We look for a crystal with a density of 5.272 g/cm³, within 0.100 g/cm³, among 12 crystals that contain yttrium. Candidates are calculated one at a time with MACE-MPA-0+D3(BJ), using MACE 0.3.16.

The table below lists the mean atomic mass of each candidate, which is already known.

| candidate | structure | mean atomic mass (u) |
|---|---|---|
| GdYO3 | P3m1 | 59 |
| YScAl2N4 | R-3m | 30 |
| YN | rock salt | 51 |
| YScAlN3 | P3m1 | 34 |
| LuYO3 | R3c | 62 |
| Y3NbO7 | Cmmm | 43 |
| Y2GaInO6 | R3 | 46 |
| YSc2AlO6 | P-6m2 | 30 |
| Y4As2Se3 | P-6m2 | 82 |
| Ba2YBiO6 | P4/mmm | 67 |
| Lu3YO6 | R3 | 71 |
| YGaN2 | P-4m2 | 47 |

Among crystals that contain yttrium, a higher mean atomic mass has mostly gone together with a higher density in earlier results, and the search uses this to choose the next candidate. The search begins with GdYO3. Its density is 7.068 g/cm³. That is too high. A candidate with a lower mean atomic mass is needed, so YScAl2N4 (30 u) comes next and gives 4.852 g/cm³. A straight line through the last two results puts the target at a mean atomic mass of about 35 u. Of the candidates left, YScAlN3 comes nearest, at 34 u, and it gives 4.991 g/cm³. From the last two results, a straight line reaches the target at a mean atomic mass of roughly 42 u. The remaining candidate closest to this is Y3NbO7, at 43 u, and it gives 5.212 g/cm³. This is the crystal the search was looking for.